**Finding a given elastic constant C13 among crystals that contain sulfur**

Which of 10 crystals that contain sulfur has an elastic constant C13 of 53 GPa within 2 GPa? Candidates calculated in turn with MACE-MPA-0 using MACE 0.3.16.

Mean nearest-neighbour distance for each candidate, from earlier calculations:

| candidate | mean nearest-neighbour distance (Å) |
|---|---|
| SmTiSO2 (P4/mmm) | 2.21 |
| Mg3Hg5SeS7 (P3m1) | 2.54 |
| Mg2ZnS3 (P3m1) | 2.41 |
| Sn4SeS7 (R3m) | 2.61 |
| Ge3Te2S (I4/mmm) | 2.80 |
| Ba2TiMoS6 (P-3m1) | 2.63 |
| HfSn3Se4S4 (R-3m) | 2.64 |
| Ag2WSnS6 (R3) | 2.44 |
| Sb2CS (P6_3/mmc) | 2.60 |
| Al3GaS6 (R3) | 2.39 |

Among crystals that contain sulfur, those with a larger mean nearest-neighbour distance have mostly had a lower elastic constant C13 in earlier results, so the search uses mean nearest-neighbour distance as a guide.

Ge3Te2S first. Result 13 GPa.

This is too low, so the next candidate has a smaller mean nearest-neighbour distance: Mg3Hg5SeS7, with 2.54 Å. It gives 34 GPa.

Below target, so smaller mean nearest-neighbour distance next: Mg2ZnS3, mean nearest-neighbour distance 2.41 Å, gives 38 GPa.

To bring the result up, Al3GaS6 is calculated next, with a smaller mean nearest-neighbour distance of 2.39 Å. It gives 53 GPa.

This is the crystal sought. Search closed.